The task: find, among 11 crystals that contain hydrogen, a crystal whose maximum zone-centre phonon frequency without LO shift comes within 30.0 cm⁻¹ of 1576.3 cm⁻¹. GPAW computes one candidate after the other with PBEsol.

Earlier calculations already give the mean nearest-neighbour distance of each candidate, listed below.

| candidate | structure | mean nearest-neighbour distance (Å) |
|---|---|---|
| SiH2Se | P4/mmm | 1.857 |
| YHSe | P-6m2 | 2.429 |
| MgScHC | P4/mmm | 2.153 |
| CsTiTlH6 | P3m1 | 1.967 |
| TaVH | Cm | 1.829 |
| SrCuH3 | cubic perovskite | 2.009 |
| SrGaGeH | P3m1 | 2.135 |
| PtH4 | I4_1md | 1.610 |
| SrCaH4 | Pmc2_1 | 2.333 |
| CsRbMnH6 | F-43m | 1.969 |
| K4NiPtH4 | P4/mmm | 2.072 |

Earlier results for crystals that contain hydrogen show that those with a larger mean nearest-neighbour distance mostly have a lower maximum zone-centre phonon frequency without LO shift. This trend guides the choice of candidates. For SiH2Se, the first candidate, the calculation returns 1487.5 cm⁻¹. To raise the value, we try TaVH, with a mean nearest-neighbour distance of 1.829 Å, which is smaller. It returns 1549.1 cm⁻¹. The result meets the target of 1576.3 cm⁻¹, so this crystal is the answer.